# Finding the biaxial strain in the (001) plane that gives Cd3SnTe2Se2 (C2/m) its target mean nearest-neighbour distance

This part of the work searches over biaxial strain in the (001) plane for Cd3SnTe2Se2 (C2/m) until its mean nearest-neighbour distance matches 2.8305 Å to within 0.0008 Å, using PET-OMAD-S calculations in UPET 0.3.1. We can carry out the calculations at -1, 0, +1 and +2 %, and at no other settings.

The first run, at 0 %, gives 2.8366 Å.

So far the result is too high. Since stretching a crystal usually moves its atoms apart, we moved to -1 % next, and that gave 2.8306 Å. This is close enough to the target of 2.8305 Å, and we stop after two runs.